Selecting among crystals of three elements by longitudinal speed of sound

The aim is a crystal among 9 crystals of three elements whose longitudinal speed of sound is 6.0 km/s, within 0.1 km/s. The longitudinal speed of sound is obtained with SevenNet-0+D3(BJ) in SevenNet for one candidate after another.

For each candidate, the volume per atom is known from earlier calculations:

```
candidate,volume per atom (Å³)
NbTlO4 (P2/c),12.93
MgCdSe2 (R3m),27.26
NaTaO2 (P6_3/mmc),10.81
Na2Nb4O11 (C2/m),14.74
CaWS4 (I4_1/a),23.28
GaCuS2 (Amm2),18.62
RbBF4 (Cmcm),18.01
AlInO3 (R3),10.62
KTaO3 (Cmmm),13.55
```

For crystals of three elements, earlier results link the volume per atom to the longitudinal speed of sound: where the volume per atom is larger, the longitudinal speed of sound is mostly lower. The choice of candidates follows this. The search starts with GaCuS2, which gives 4.6 km/s. The result falls short of the target. NbTlO4, whose volume per atom is smaller at 12.93 Å³, follows and gives 4.8 km/s. With the value too low, the next candidate is AlInO3, with a smaller volume per atom (10.62 Å³). It yields 6.9 km/s. The last two results, joined by a straight line, point to a volume per atom of about 11.61 Å³. NaTaO2, at 10.81 Å³, is the closest left and gives 5.6 km/s. Expected range for the volume per atom: 10.62 Å³ to 10.81 Å³, from the results so far and the search rule. Target: 6.0 km/s. No untried candidate falls inside this range. Nearest computed value: 5.6 km/s, for NaTaO2.